Matching a required substitution energy among iodine-doped crystals

Goal: a substitution energy of 0.668 eV, within 0.030 eV, among 11 iodine-doped crystals. Candidates are run singly with PET-OMAD-S in UPET 0.3.1. The candidates and their distances to the site's neighbours, from earlier calculations:

| candidate | crystal structure | defect | mean distance to neighbours (Å) |
|---|---|---|---|
| PdTe | NiAs type | I-doped, cell of 32 atoms | 2.862 |
| Hg2TeS | R3m | I-doped, cell of 28 atoms | 3.039 |
| Cd2SeS | P4/mmm | I-doped, cell of 32 atoms | 3.000 |
| Cu3AsS4 | Pmn2_1 | I-doped, cell of 32 atoms | 2.680 |
| TeS3 | Im-3m | I-doped, cell of 32 atoms | 2.832 |
| RhTe2 | Pa-3 | I-doped, cell of 24 atoms | 2.852 |
| PdSe2 | Pa-3 | I-doped, cell of 24 atoms | 2.785 |
| SnTe | rock salt | I-doped, cell of 32 atoms | 3.259 |
| TaNbW2S8 | – | I-doped, sheet, cell of 36 atoms | 2.788 |
| TiSe | NiAs type | I-doped, cell of 36 atoms | 2.734 |
| Bi2Sb2Te3Se3 | C2/m | I-doped, cell of 30 atoms | 3.186 |

Earlier results for iodine-doped crystals mostly pair a larger distance to the site's neighbours with a lower substitution energy. The next candidate is chosen on that basis.

The search starts with I-doped Bi2Sb2Te3Se3: substitution energy is -0.018 eV.

The value is too low. I-doped Cd2SeS, whose distance to the site's neighbours is smaller at 3.000 Å, gives 0.104 eV.

To raise the value, I-doped RhTe2 (distance to the site's neighbours 2.852 Å, so smaller) is tried: 0.561 eV.

Estimating linearly, the target corresponds to a distance to the site's neighbours of about 2.817 Å. I-doped TeS3, at 2.832 Å, is run next and gives 0.670 eV.

This is close enough to 0.668 eV. The crystal sought has been found after four runs.